Which of the crystals that contain silver has the bulk modulus we are after

Among 15 crystals that contain silver, I looked for one with a bulk modulus of 104.26 GPa, within 3.00 GPa, calculating one at a time with SevenNet-l3i5 in SevenNet.

I have listed the volume per atom for every candidate below, as known from earlier calculations.

```
candidate    structure  volume per atom (Å³)
Al2Cu5Ag          Amm2                 13.26
Ni3CuAg2Sn2       Pmm2                 15.16
Cu3Ag2            R-3m                 14.45
CoAgSb4         P2_1/c                 23.24
CuAgAu2Sn4        P2/m                 22.69
LiTa2AgO6          R32                 11.79
Cu5AgSn2          Amm2                 15.34
InAgO2            R-3m                 15.46
Al5Cu2Ag2Rh         Cm                 15.90
AlInAg2O4          P-1                 13.30
AlCo2Ag2Bi        P3m1                 17.93
TiAg3         P6_3/mmc                 17.69
Ag7AuSn           Imm2                 18.71
Ta6AgAu           Pm-3                 18.15
Ni3AgSn2Sb          Cm                 17.71
```

Among crystals that contain silver, a larger volume per atom has mostly gone with a lower bulk modulus in earlier results. That steered which candidate I picked next.

Starting with CuAgAu2Sn4, I got a bulk modulus of 67.37 GPa. The value was below the target. Going to a smaller volume per atom meant Ag7AuSn, at 18.71 Å³, which gave 86.34 GPa. A straight line through the last two results puts the target at a volume per atom of about 14.95 Å³. Of the candidates left, Ni3CuAg2Sn2 comes nearest (15.16 Å³), and it gave 121.99 GPa. A linear estimate from the last two results gives a volume per atom of about 16.93 Å³. The nearest candidate still left was TiAg3 (17.69 Å³), which gave 104.18 GPa. Since this is within the tolerance, this crystal is the answer, found after four runs.